Screening of crystals that contain niobium for a target entropy at 298 K

PET-OMAD-S calculations in UPET are used to identify, among 11 crystals that contain niobium, a crystal whose entropy at 298 K equals 19.3 J/(K·mol of atoms) within 0.6 J/(K·mol of atoms). One candidate is calculated at a time.

For every candidate, the mean atomic mass is already available and is listed below.

| candidate | mean atomic mass (u) |
|---|---|
| NbP2 (C2/m) | 52 |
| LiNbO3 (R-3) | 30 |
| NbW (Fd-3m) | 138 |
| Ta2NbN3 (P-6m2) | 83 |
| Ti3NbH8 (Pm-3m) | 20 |
| NbV (CsCl type) | 72 |
| NbW (CsCl type) | 138 |
| TaNbRuW (F-43m) | 140 |
| Nb3Mo (Fm-3m) | 94 |
| Nb3VFe4Sb4 (P-43m) | 87 |
| NbAl (I4_1/amd) | 60 |

In previous results for crystals that contain niobium, the mean atomic mass and the entropy at 298 K tend to rise together, so a higher mean atomic mass is taken to indicate a higher entropy at 298 K when candidates are selected. The search begins with NbV, for which an entropy at 298 K of 34.7 J/(K·mol of atoms) is calculated. The value exceeds the target, so a candidate with a lower mean atomic mass is chosen. For Ti3NbH8 (20 u), 10.4 J/(K·mol of atoms) is obtained. Linear estimation based on the last two results indicates a mean atomic mass of roughly 39 u. The candidate nearest to this, LiNbO3 at 30 u, results in 19.0 J/(K·mol of atoms). This crystal is therefore the one sought, and the search was ended after three runs.